Can one of 10 crystals of space group Cmmm reach a Young's modulus of 146.88 GPa? A match within 6.00 GPa counts. We test candidates one after another with SevenNet-0, run in SevenNet. For each candidate, the formation energy comes from earlier calculations. They are listed here.

\begin{tabular}{lr}
\hline
candidate & formation energy (eV/atom) \\
\hline
ZrTaMo & 0.016 \\
ThWB4 & -0.609 \\
Co3PtSi8 & -0.469 \\
GeSnO4 & -1.637 \\
ZnCd2Co6Si3 & -0.256 \\
Al4NiAgIr2 & -0.676 \\
YRu2ReSi2 & -0.571 \\
LaCdNiSi & -0.514 \\
Zn2PbO4 & -1.173 \\
Al4Co2PtRu & -0.787 \\
\hline
\end{tabular}

Earlier results give a useful hint, at least for crystals of space group Cmmm. The formation energies and Young's moduli mostly move in opposite directions. So a candidate with a higher formation energy likely has a lower Young's modulus. The first candidate is GeSnO4. Its Young's modulus comes out at 251.25 GPa. To bring the value down, we need a higher formation energy. Al4Co2PtRu has −0.787 eV/atom and gives 149.99 GPa. So the search has found its crystal. It took two runs.